## MgZn3Cd2O6 (Cm): search over biaxial strain in the (100) plane for a target density

Goal: a density of 5.563 g/cm³ for MgZn3Cd2O6 (Cm), within 0.009 g/cm³, by tuning the biaxial strain in the (100) plane. Calculations: PW91 in SIESTA. Runs are possible at -2, -1, 0, +1 and +2 % and at no other setting.

I started at 0 % and got 5.471 g/cm³. Result is too low. From physics, stretching a crystal usually lowers its density. Next I ran -1 %, and it gave 5.518 g/cm³. A straight line through the last two runs reaches the target at about -2.0 %. The nearest setting available is -2 %, which gives 5.564 g/cm³. Close enough to 5.563 g/cm³. Search done.